At which biaxial strain in the (0001) plane does the density of ScVTe2Se2 (P-6m2) come to 6.15 g/cm³, within 0.02 g/cm³? I answered this with PBE+D3(BJ) calculations in VASP. The settings are limited to -1, 0, +1 and +2 %, so any run has to use one of them.

I began with a run at 0 % and got 6.11 g/cm³.

At this point the result was too low. It is known that stretching a crystal usually lowers its density, and that told me which side to search on. The next setting was -1 %, with a result of 6.21 g/cm³.

This search ended without a match. -1 % and 0 % are next to each other among the available settings, and their results enclose 6.15 g/cm³, yet both fall outside the tolerance. I record 0 % as the closest, with 6.11 g/cm³. Interpolating linearly between them puts the target at about -0.4 %.